Searching among crystals that contain bromine for a crystal with a set Debye temperature

Which of 12 crystals that contain bromine has a Debye temperature of 146.5 K, within 4.0 K? I calculate the Debye temperature with PBEsol in VASP 6.6.1, one candidate at a time. For every candidate, the mean atomic mass is known in advance and given below.

| candidate | mean atomic mass (u) |
|---|---|
| Sr2H2BrCl (P4mm) | 48.8 |
| CsBaBr3 (Pnma) | 102.0 |
| Rb3KBr4 (Pm-3m) | 76.9 |
| K2BrF (P4/mmm) | 44.3 |
| CaBr2 (Pnnm) | 66.6 |
| Li2Ag2BrCl3 (R3m) | 52.0 |
| RbBr (rock salt) | 82.7 |
| NaLiBr2 (P4/mmm) | 47.4 |
| Cs3BrCl2 (P-3m1) | 91.6 |
| K2IBr (P4/mmm) | 71.2 |
| Rb2BrCl (P4/mmm) | 71.6 |
| CuAg3Br4 (Pm-3m) | 88.3 |

For crystals that contain bromine, earlier results link a higher mean atomic mass to a lower value of Debye temperature in most cases. I pick candidates with this in mind.

I start with CaBr2, which gives 179.9 K.

Too high, so I move to a higher mean atomic mass and pick Rb3KBr4 (76.9 u). The result is 144.8 K.

This crystal meets the target, and I end the search.